The question is at which biaxial strain in the (010) plane the band gap of In2SiGeO7 (Cm) comes to 3.09 eV, within 0.01 eV. The runs use r2SCAN in the unnamed code. Before these calculations, the structures had been relaxed with PBEsol. Calculations can be done at -2, -1, 0, +1 and +2 % and at no other setting.

At 0 %, the first run gives 3.16 eV.

The result lies above the target. A second run at +2 % is needed to find the direction. It gives 3.00 eV.

The last two runs define a straight line. It meets the target near +0.9 %. The closest setting is +1 %, which gives 3.09 eV.

The result is close enough to the target. No further run is needed.